# Solution: a crystal among crystals of space group P3m1 with a set elastic constant C13

Which of 12 crystals of space group P3m1 has an elastic constant C13 of 51 GPa, within 6 GPa? The elastic constant C13 is calculated with SevenNet-l3i5 in SevenNet, one candidate at a time.

The table below lists the volume per atom of every candidate, taken from earlier calculations.

```
candidate	volume per atom (Å³)
CaZn3O4	13.665
Mg2Hg2SeS3	25.990
Mn2Cd2Te3Se	25.416
GaCuS2	19.290
In6As5P	29.125
Ta2WCN2	10.794
NbVC	12.759
TiMo2SiC4	12.393
Al3NiAg	15.801
Y2AlGaN4	14.825
Cd2Hg2SeS3	27.625
Mn4SeS3	23.410
```

In crystals of space group P3m1, as earlier results show, the elastic constant C13 is mostly lower where the volume per atom is larger. This points to which candidate to take. Our first choice is Mg2Hg2SeS3, and its elastic constant C13 is 33 GPa. This is too low, so the next candidate should have a smaller volume per atom: Mn4SeS3, with 23.410 Å³. It gives 54 GPa. This is the crystal we were looking for, so the search ends here.